### A target minimum direct gap among crystals of three elements

We have 15 crystals of three elements and want the one whose minimum direct gap is 1.902 eV, within 0.100 eV. Each candidate gets its own RPBE calculation in Quantum ESPRESSO, one after another. All crystal structures had been relaxed with PBEsol before these calculations were run.

For every candidate the mean atomic mass is already known, and here it is:

| candidate | structure | mean atomic mass (u) |
|---|---|---|
| Al2AsP | R3m | 40 |
| AlIn2Sb3 | P3m1 | 104 |
| NbGaC2 | P6_3mc | 47 |
| Sc6InN7 | R-3m | 34 |
| Si2PbN4 | P2_1/m | 46 |
| YVO4 | I4_1/amd | 34 |
| HfPbO3 | cubic perovskite | 87 |
| Si3SnC4 | Pmm2 | 31 |
| InBN2 | P3m1 | 38 |
| Al2SbP | R3m | 52 |
| Mg2Hg3Te5 | Imm2 | 129 |
| NbNO | P2_1/c | 41 |
| Al2InP3 | I-4m2 | 44 |
| CaSnO3 | R-3 | 41 |
| Si2GeN4 | P2_1/m | 26 |

We lean on earlier results for crystals of three elements here, which show that those with a higher mean atomic mass mostly have a smaller minimum direct gap.

1. Beginning with Si2PbN4, we get a minimum direct gap of 1.057 eV.
2. The value is too low. The next choice is therefore Si2GeN4, which has a lower mean atomic mass of 26 u, and its result is 3.970 eV.
3. Following a straight line through the last two results lands at a mean atomic mass near 40 u. Al2AsP, at 40 u, is the nearest remaining match, and it gives 2.254 eV.
4. The linear estimate from the last two results is a mean atomic mass of about 43 u. Of those left, Al2InP3 is nearest, with 44 u, and it comes out at 1.887 eV.

That matches the target of 1.902 eV, so this is the crystal the search was after.